# Selection of a candidate from crystals of four elements on the basis of minimum direct gap

This section describes a search among 10 crystals of four elements for a minimum direct gap of 1.249 eV (tolerance 0.060 eV). Candidates were calculated sequentially with M11-L in VASP. Structural relaxation had been carried out with r2SCAN before the present calculations. The table below lists the candidates together with their mean atomic mass, which is known in advance.

| candidate | mean atomic mass (u) |
|---|---|
| MgZn2SeS2 (P3m1) | 49.7 |
| Zn3HgSe2S2 (P3m1) | 77.3 |
| MgZn3Se2S2 (P3m1) | 55.3 |
| Zn3CdSe2S2 (P3m1) | 66.3 |
| Zn2BeSeS2 (P3m1) | 47.1 |
| KNaNb2O6 (R3m) | 34.4 |
| KLiNb2O6 (R3m) | 32.8 |
| RbKNb2O6 (R3m) | 40.6 |
| Zn2CdSeS2 (P3m1) | 64.4 |
| CsKNb2O6 (R3m) | 45.4 |

Among crystals of four elements, a higher mean atomic mass has in earlier results mostly gone with a smaller minimum direct gap. The selection of candidates was guided accordingly. The first calculation, for RbKNb2O6, yields a minimum direct gap of 2.848 eV. Since the result is too high, a candidate with a higher mean atomic mass was selected, namely Zn3HgSe2S2 (77.3 u), which gives 1.256 eV. This crystal meets the requirement, and no further candidates were examined.